The aim of this search is a density of 3.99 g/cm³ within 0.10 g/cm³ among 10 crystals with the rock-salt structure. The density of each candidate was calculated individually with revPBE in Quantum ESPRESSO. Each candidate's mean atomic mass is known in advance, as shown in the table below.

```
candidate  mean atomic mass (u)
CaTe                         84
CaS                          36
TaC                          96
ZnO                          41
NbC                          52
ScN                          29
CoSi                         44
LaBi                        174
SrSe                         83
AlN                          20
```

Among crystals with the rock-salt structure, a higher mean atomic mass has mostly gone with a higher density in earlier results, and I chose candidates accordingly. The density of NbC, the first candidate, is 7.66 g/cm³. The value is above the target. Moving to a lower mean atomic mass, I calculated AlN, whose mean atomic mass is 20 u, and found 4.04 g/cm³. With this result, the crystal meets the target value 3.99 g/cm³, and no further candidates were needed.